The question is which of 11 crystals of three elements has a minimum direct gap of 4.2 eV, within 0.2 eV. We calculate the minimum direct gap for one candidate at a time, with PBEsol0 in VASP 6.6.1. All structures come from a preceding relaxation carried out with r2SCAN. We already know the mean atomic mass of all candidates, as listed here.

| candidate | structure | mean atomic mass (u) |
|---|---|---|
| Cu7AgO4 | C2/m | 51.4 |
| GaInO3 | R-3 | 46.5 |
| B2AsP | Cm | 31.9 |
| Cu3AsS4 | Pmn2_1 | 49.2 |
| Si3GeO8 | Cmmm | 23.7 |
| ScInO3 | R-3 | 41.6 |
| Sc3GaO6 | R3 | 30.1 |
| AlIn4N5 | R3m | 55.6 |
| GaInAs2 | P3m1 | 83.6 |
| SrTiO3 | cubic perovskite | 36.7 |
| Sc5GaN6 | P4/mmm | 31.5 |

Previous results for crystals of three elements suggest a rule we can use here: a higher mean atomic mass mostly comes with a smaller minimum direct gap. We pick candidates accordingly.

We begin with Si3GeO8. Result: 6.9 eV. The value exceeds the target. A candidate with a higher mean atomic mass is GaInO3 (46.5 u), and its result is 4.2 eV. This value matches the target of 4.2 eV, so the crystal is the one sought, and we stop here.